## Films with (010) faces screened by electron affinity

Task: among 12 films with (010) faces, find one with an electron affinity of 1.7 eV (tolerance 0.1 eV). Method: HSE06@PBE, in GPAW 26.7.0, one candidate per run. Structural relaxation was done separately, with r2SCAN.

Values of band gap from earlier calculations are as follows.

```
candidate        crystal structure    film  band gap (eV)
GaAlSb2(010)                Pmc2_1   7.5 Å           1.32
AlGa2As3(010)               Cmc2_1   3.5 Å           2.84
AlGa3As2P2(010)                 Cm   5.9 Å           1.03
ZnCdHgTe3(010)                Imm2   9.0 Å           1.79
AlIn2Sb3(010)                 Imm2  13.6 Å           1.30
MgPbS2(010)                   Pmmn   8.5 Å           1.94
AlIn2Sb2As(010)               Imm2  19.8 Å           0.83
Cd3Se2S(010)                Cmc2_1   7.4 Å           2.23
KSeCN(010)                    Pbcm   6.7 Å           4.70
Al4SbAs3(010)                   Cm  10.3 Å           1.32
AlGa3As3P(010)                  Cm   7.9 Å           1.75
AlBN2(010)                      Cm   5.3 Å           3.21
```

Earlier results for films with (010) faces show that those with a larger band gap mostly have a smaller electron affinity. This guides the choice among the candidates.

Starting with MgPbS2(010), the electron affinity comes out as 3.0 eV.

Too high. Next candidate, larger in band gap: AlBN2(010) (3.21 eV), with 2.7 eV.

Too high, so a crystal with a larger band gap is next: KSeCN(010), with band gap 4.70 eV. It gives 1.7 eV.

KSeCN(010) meets the target with 1.7 eV, after three runs.